Here is a search problem. For TiC (rock salt), at which pressure does the density come to 5.24 g/cm³ within 0.01 g/cm³? The runs use GFN1-xTB in tblite. Keep in mind that results can be obtained for 0, 3, 6 and 9 GPa only, so those are the settings we can check.

Run one is at 0 GPa and yields 5.07 g/cm³. The value so far is too low. Since pressure raises the density, the next setting should be 3 GPa. It gives 5.13 g/cm³.

A linear estimate from the last two runs puts the target at roughly 8.5 GPa. The nearest setting we can use is 9 GPa, which gives 5.23 g/cm³. The result falls within the tolerance, so the search is finished after three runs.

To keep track of the steps, the following table gives each run in turn, starting with the first.

```
pressure (GPa)  density (g/cm³)
0                          5.07
3                          5.13
9                          5.23
```